We search for the pressure that brings the change in volume per atom of GaCuO2 (R-3m) to −5.4 % within 0.2 %, using PBEsol in VASP. Runs are available at 2.5, 5, 7.5 and 10 GPa and at no other setting.

A first calculation at 5 GPa gives −2.9 %.

Too high so far. Lacking a direction from a single run, we calculate at 2.5 GPa and obtain −1.5 %.

Drawing a straight line through the last two results places the target near 9.5 GPa. We take 10 GPa, the nearest setting we can use, and obtain −5.5 %.

This is within the tolerance, so the search ends.